Using PBEsol in VASP 6.6.1, I calculate the volume per atom of one candidate at a time, looking among 13 crystals that contain manganese for a value of 11.4 Å³ within 0.5 Å³.

For guidance, here is the mean atomic mass of each candidate, known beforehand.

| candidate | mean atomic mass (u) |
|---|---|
| MnCoO3 (R-3) | 32.4 |
| MnS2 (Fd-3m) | 39.7 |
| MgMnGe (P4/nmm) | 50.6 |
| YMn2Sb2 (P-3m1) | 88.5 |
| Mn2Co3Ni3 (Pmm2) | 57.8 |
| Mn3FeCo4P4 (Pm) | 48.4 |
| La3Mn3Al2C2 (P-4m2) | 66.0 |
| Mn2CuAgAs2 (P-4m2) | 71.9 |
| Mn2AlB2 (Cmmm) | 31.7 |
| MnO (Cmc2_1) | 35.5 |
| MnFeCo3Ni3 (R-3m) | 58.0 |
| BaMnBiP (I4/mmm) | 108.1 |
| MnFe2Ni5Pt4 (P4mm) | 103.4 |

I rely on a trend from earlier results for crystals that contain manganese: those whose mean atomic mass is higher mostly have a volume per atom that is larger. I start with MnCoO3, which gives 9.1 Å³. Since the value falls short, I move to a higher mean atomic mass and choose MnS2 (39.7 u). The result is 17.0 Å³. From a straight line through the two latest results, the target lies near a mean atomic mass of 34.5 u. MnO, with 35.5 u, is closest and gives 12.0 Å³. Outcome: no match. By my results and the rule guiding the search, the wanted mean atomic mass lies between 32.4 u and 35.5 u. None of the candidates I have not yet tried falls inside those bounds. The closest was MnO, at 12.0 Å³.